Which of the crystals of space group P1 has the density we want

We're looking through 9 crystals of space group P1 for a density of 4.694 g/cm³, with a tolerance of 0.080 g/cm³. The density of each candidate is calculated with PBE in VASP as we go. What we have to start with is the mean atomic mass of each one:

```
candidate,mean atomic mass (u)
NiRuSiGe,65.1
Zr2Zn4SiGeN8,41.0
Zn4SiGeSn2N8,44.5
MgSiGeSnN4,37.5
In5AsP3N,75.6
Hf2Sn2Te3Se4S,110.4
MgZn3Si4N8,27.8
Al5GaIn2O12,31.3
SnPbTeSe,133.1
```

We can lean on earlier results here. For crystals of space group P1, a higher mean atomic mass mostly comes with a higher density. The first candidate is Zn4SiGeSn2N8, and it gives 5.920 g/cm³. The result exceeds the target, and the search turns to a lower mean atomic mass. The choice is MgZn3Si4N8, at 27.8 u, which yields 4.341 g/cm³. Taking a straight line through the last two results, the target lands at a mean atomic mass near 31.5 u, so we try Al5GaIn2O12, at 31.3 u, and get 4.687 g/cm³. Here we have it: this crystal is the one we wanted.